Task: among 9 crystals that contain zirconium, find one with an effective electron mass of 0.51 mₑ ± 0.02 mₑ. Candidates are calculated one by one with PBEsol in VASP. The band gap of each candidate, taken from earlier calculations, is listed below.

| candidate | structure | band gap (eV) |
|---|---|---|
| ScZr2CuO6 | I-42m | 0.59 |
| Zr3Hf3N8 | R-3m | 0.62 |
| Zr3HfZn4O12 | R3 | 3.63 |
| Ba3ZrTi2O9 | P4/mmm | 1.76 |
| ZrTiO4 | Pnc2 | 3.12 |
| ZrTiGe2O6 | Fm-3m | 1.65 |
| SrSc2ZrO6 | P4/mmm | 1.38 |
| Zr2SiSnO8 | Pmmm | 1.62 |
| ZrSi2GeO8 | C2/m | 2.96 |

For crystals that contain zirconium, a larger band gap has mostly been found together with a larger effective electron mass in earlier results. The next candidate was selected on this basis.

First run, Ba3ZrTi2O9: effective electron mass 0.62 mₑ. This is too high, so a crystal with a smaller band gap is taken next: Zr2SiSnO8, with 1.62 eV. It gives 0.50 mₑ. This result meets the target of 0.51 mₑ, so the crystal sought has been found, after two runs.